Which of the 15 crystals of space group R3c that contain oxygen has a formation energy of −1.5964 eV/atom, within 0.0600 eV/atom, is found by calculating candidates in turn with PBE in GPAW 26.7.0.

The candidates, with their known mean atomic mass:

| candidate | mean atomic mass (u) |
|---|---|
| CrRuO3 | 40.21 |
| ZrCoO3 | 39.63 |
| MnSnO3 | 44.33 |
| LiTaO3 | 47.18 |
| ScAlO3 | 23.99 |
| TiIrO3 | 57.62 |
| HfCoO3 | 57.08 |
| ZrMnO3 | 38.83 |
| SnPbO3 | 74.78 |
| TiAlO3 | 24.57 |
| PbGeO3 | 65.57 |
| NbCuO3 | 40.89 |
| MgSiO3 | 20.08 |
| CdTiO3 | 41.65 |
| LiBiO3 | 52.78 |

For crystals of space group R3c that contain oxygen, earlier results indicate that the formation energy is mostly higher where the mean atomic mass is higher. The choice of candidates follows this trend.

For ScAlO3, the first candidate, the calculated formation energy is −3.1999 eV/atom.

The value is below the target. The next candidate, TiIrO3, has a higher mean atomic mass of 57.62 u and yields −1.6012 eV/atom.

TiIrO3 meets the target with −1.6012 eV/atom, after two runs.